At which biaxial strain in the (001) plane does the minimum direct gap of In4AsP3 (Cm) reach 0.792 eV, within 0.009 eV? rSCAN calculations in VASP 6.6.1 answer this. Only 0, +0.5, +1 and +1.5 % are available as settings for the runs.

The search begins at +0.5 %, which gives 0.752 eV.

The value is too low. A single run cannot show the direction, so a second run at 0 % follows and gives 0.793 eV.

We accept this result, since it falls within the tolerance around the target 0.792 eV. The search ends after two runs.